We search 14 crystals of three elements for a mean nearest-neighbour distance of 2.72 Å, with a tolerance of 0.04 Å. Candidates are calculated one by one using rev-vdW-DF2 in VASP. Each candidate's mean atomic mass is already available. The table lists it.

| candidate | structure | mean atomic mass (u) |
|---|---|---|
| Mn2AsP2 | P6_3/mmc | 49.3 |
| BiSb3S6 | R3m | 76.7 |
| MgSn3O4 | Amm2 | 55.6 |
| Pb2TeSe | C2/m | 155.2 |
| Si3PbC6 | R3m | 36.4 |
| CdSn3S4 | P4mm | 74.6 |
| ZnSnO2 | Imma | 54.0 |
| TaMoO4 | P-6m2 | 56.8 |
| Ta2WN3 | R32 | 98.0 |
| Sn2H2O3 | R-3 | 41.1 |
| HfTeO | P3m1 | 107.4 |
| Bi2Te2O | P4/nmm | 137.8 |
| Zr2TiS6 | C2/m | 47.0 |
| MnPtAs | P4_2/mmc | 108.3 |

Earlier results for crystals of three elements suggest a rule. Those with a higher mean atomic mass mostly show a larger mean nearest-neighbour distance, and this steers the choice.

The first candidate is MnPtAs. Its mean nearest-neighbour distance comes out as 2.61 Å. We need a higher value and therefore a higher mean atomic mass. The next candidate, Bi2Te2O (137.8 u), yields 2.74 Å. This is the crystal the search was looking for.